This search goes through 11 crystals of space group R3, one at a time, until one shows a formation energy of -2.9081 eV/atom within 0.1000 eV/atom. Method: PBE in CP2K 2026.2.

Each candidate and its mean nearest-neighbour distance, computed earlier:

```
candidate    mean nearest-neighbour distance (Å)
ZnSiBi2O6                                  1.955
Ti3V3GaGe                                  2.526
Li2ZrWO6                                   1.961
ScAlGaInS6                                 2.449
ScAl3O6                                    1.899
Si7Ge                                      2.351
ScAlGaInO6                                 1.977
AlGa7As6N2                                 2.173
Mg2TiSnO6                                  1.996
LuAlBi2O6                                  2.023
ScAlGaInSe6                                2.605
```

Guide for the choice: in earlier results for crystals of space group R3, mean nearest-neighbour distance and formation energy mostly rise together, a larger mean nearest-neighbour distance with a higher formation energy. A first calculation for Si7Ge gives 0.1742 eV/atom. That is too high, so the next candidate should have a smaller mean nearest-neighbour distance: ScAl3O6, with 1.899 Å, which gives -3.0915 eV/atom. Linear estimate from the last two results: a mean nearest-neighbour distance of about 1.924 Å. Next is ZnSiBi2O6 (1.955 Å), the closest left, with -1.5699 eV/atom. Ending the search here. From the results so far and the guiding rule, the wanted crystal should have its mean nearest-neighbour distance between 1.899 Å and 1.955 Å. No candidate left untried falls between these values. Closest so far: ScAl3O6 at -3.0915 eV/atom.